For ZrSnSe2S2 (P2/m), we look for the biaxial strain in the (100) plane that gives a mean nearest-neighbour distance of 2.6067 Å within 0.0020 Å. Each run is a calculation with PBE+D3(BJ) in GPAW. Runs are available at -1.5, 0, +1.5 and +3 % and at no other settings.

We begin at 0 % and obtain 2.6187 Å. The value obtained so far is too high. Since stretching a crystal usually moves its atoms apart, the next run uses -1.5 %, which gives 2.6073 Å. With this value the target of 2.6067 Å is met within the tolerance, and the search is finished.